### Adjustment of pressure for a prescribed shortest interatomic distance of BP (zinc blende)

Sought: the pressure that gives BP (zinc blende) a shortest interatomic distance of 1.967 Å, within 0.002 Å. All runs were made with r2SCAN in the unnamed plane-wave code. No settings other than -1, 0, 4.2 and 18 GPa were considered in the calculations.

The value obtained in the first run, at 0 GPa, is 1.964 Å. The next run used -1 GPa, which gave 1.968 Å. This setting was chosen on the side indicated by physics, since pressure usually brings the atoms closer together and the preceding value was too low. The deviation from the target is within the tolerance. The search was therefore closed. An interpolation between the runs gives about -0.75 GPa for exactly 1.967 Å.